# GaAlP2 (P-4m2): finding the biaxial strain in the (100) plane that gives the wanted band gap

This entry records a search over biaxial strain in the (100) plane for GaAlP2 (P-4m2). The target is a band gap of 1.89 eV, within 0.02 eV, and each run is an HSE06 calculation in VASP. The geometries come from an earlier relaxation with PBEsol. The available runs cover -2.4, -1.6, -0.8 and 0 % and nothing in between.

The first run, at 0 %, gives 2.29 eV. My first run used a setting at one end of the available range, and the value came out too high. That left only the settings on one side. I ran -1.6 % next, and it gave 2.07 eV.

The linear estimate from the last two points is -2.91 %. I take -2.4 % as the nearest available setting. It gives 1.88 eV. That is within the tolerance, so I ended the search here after three runs.